Finding the biaxial strain in the (001) plane that gives NiSi (P2_13) a chosen volume per atom

For NiSi (P2_13), the question is at which biaxial strain in the (001) plane the volume per atom reaches 11.508 Å³, within 0.008 Å³. Calculations with PBE in GPAW 26.7.0 answer it one run at a time. Only the following settings can be computed: -1, 0, +1 and +2 %.

A first calculation at 0 % yields 11.565 Å³. With the current result too high, physics offers a clear hint: stretching a crystal usually gives it more volume. Following that hint, the search moves to −1 %, which gives 11.509 Å³. The target of 11.508 Å³ has now been reached closely enough, and the search finishes after two runs.